### Finding the biaxial strain in the (001) plane that gives IrRuO4 (P2_1/c) a wanted mean nearest-neighbour distance

At which biaxial strain in the (001) plane does the mean nearest-neighbour distance of IrRuO4 (P2_1/c) reach 1.962 Å, within 0.002 Å? This is answered with PBEsol calculations in VASP. Only the following settings can be run: -4.5, -3, -1.5 and 0 %.

A first calculation at -3 % gives 1.951 Å. The value so far is too low. Since stretching a crystal usually moves its atoms apart, the next setting should lie on the side that corrects this, so the next run uses 0 %. It gives 1.974 Å. Drawing a straight line through the last two points puts the target near -1.6 %. We run at -1.5 %, the closest setting, and get 1.963 Å. That is within tolerance: -1.5 % gives 1.963 Å, after three runs in all.